This workflow searches 8 crystals that contain lithium for a band gap of 2.61 eV, accepting results within 0.10 eV. Each candidate is calculated in turn with rev-vdW-DF2 in VASP 6.6.1. The geometries used here were obtained from an earlier relaxation with PBE. Each candidate's mean atomic mass has already been determined and is shown in the following table.

```
candidate    structure  mean atomic mass (u)
CsLiAu2S2         C2/m                  99.7
LiNbO3            R-3c                  29.6
LiInTe2          I-42d                  94.2
CsLi2AuS2         C2/m                  68.0
Li2LuIn        Heusler                  75.9
Li2MgPbP2O8        P-3                  31.1
Li4BrCl3          R-3m                  26.8
CsLi3S2          P-3m1                  36.3
```

In earlier results for crystals that contain lithium, crystals whose mean atomic mass is higher mostly have a band gap that is smaller. This trend steers the search.

First, CsLiAu2S2 is calculated, giving 1.99 eV. Since the value is too low, LiInTe2 is tried next because of its lower mean atomic mass of 94.2 u. Its result is 1.32 eV. The rule of thumb fails for LiInTe2, whose result lies further from the target. The mean atomic mass alone does not decide the outcome, and the search carries on. Since the value is too low, CsLi2AuS2 is tried next because of its lower mean atomic mass of 68.0 u. Its result is 2.48 eV. The last result is short of the target, so the search moves to CsLi3S2, which has a lower mean atomic mass (36.3 u). It returns 2.54 eV. The value is close enough to 2.61 eV, so this is the crystal required.